Which of 10 crystals of the Cu3Au type has a longitudinal speed of sound of 2.40 km/s, within 0.05 km/s? This was determined by calculating the longitudinal speed of sound of one candidate at a time in the chgnet package with CHGNet 0.3.0.

For each candidate, mean nearest-neighbour distance is already known from earlier calculations and is listed here:

| candidate | mean nearest-neighbour distance (Å) |
|---|---|
| Ni3Si | 2.472 |
| Au3Pt | 2.911 |
| LaIn3 | 3.390 |
| GaPt3 | 2.790 |
| ZnPt3 | 2.781 |
| AlPt3 | 2.775 |
| LaPb3 | 3.522 |
| MnPt3 | 2.783 |
| InPt3 | 2.864 |
| Ag3Hg | 2.999 |

Earlier results for crystals of the Cu3Au type indicate that those with a larger mean nearest-neighbour distance mostly have a lower longitudinal speed of sound, and the choice was guided by this.

For AlPt3, taken as the first candidate, 3.77 km/s is obtained. The value is too high. A candidate with a larger mean nearest-neighbour distance, LaIn3 at 3.390 Å, was calculated next and yields 2.61 km/s. A straight line through the last two results puts the target at a mean nearest-neighbour distance of about 3.501 Å. Of the remaining candidates, LaPb3 comes nearest (3.522 Å), and it gives 2.41 km/s. This crystal is thus the one that was sought, found after three runs.